Which of the crystals of two elements has the wanted longitudinal speed of sound

Task: among 12 crystals of two elements, identify one whose longitudinal speed of sound is 3.62 km/s to within 0.20 km/s. The longitudinal speed of sound is obtained with r2SCAN+SOC calculations in the unnamed code, one crystal at a time. The following table lists the volume per atom for each candidate, taken from earlier calculations.

```
candidate            volume per atom (Å³)
AlRu (CsCl type)                     13.3
NbZn2 (cubic Laves)                  14.7
Al2Mo (P6/mmm)                       15.0
NbN (rock salt)                      10.7
RuSi (CsCl type)                     12.4
CuAg (Pmmn)                          14.6
Si4Ge (C2/m)                         20.6
SnTe (rock salt)                     32.3
TaIr3 (Cu3Au type)                   14.8
ZrIr3 (Cu3Au type)                   15.5
MoO3 (ReO3 type)                     13.6
LaIn3 (Cu3Au type)                   27.1
```

In earlier results for crystals of two elements, the volume per atom and longitudinal speed of sound mostly move in opposite directions, a larger volume per atom going with a lower longitudinal speed of sound. This shapes the choice.

The calculation for TaIr3, taken first, gives 5.53 km/s. Above target, so the next candidate has a larger volume per atom. This is Si4Ge, at 20.6 Å³, giving 7.79 km/s. Contrary to the rule of thumb, Si4Ge took the result further from the target. The volume per atom alone does not decide the matter, and we go on. Since the value exceeds the target, we choose a larger volume per atom: SnTe (32.3 Å³), which gives 3.64 km/s. That matches the target within the tolerance, and the search is complete after three runs.